The aim is to find the biaxial strain in the (001) plane at which GaCuSiO4 (Cc) has an effective hole mass of 4.273 mₑ, to within 0.070 mₑ. The runs use optB88-vdW in VASP. Relaxation of the structures was done separately, with PBE. The available settings are -1.5, 0, +1.5 and +3 %, and no others.

The search begins at 0 %, with a result of 3.465 mₑ. The value is below the target. To see which way the setting acts, we try +1.5 % and get 3.064 mₑ. That step went the wrong way, so the next run is on the other side, at -1.5 %. It gives 4.285 mₑ. That matches 4.273 mₑ within the tolerance, so no more runs are needed. By interpolation between the runs, the exact target of 4.273 mₑ would lie at about -1.48 %.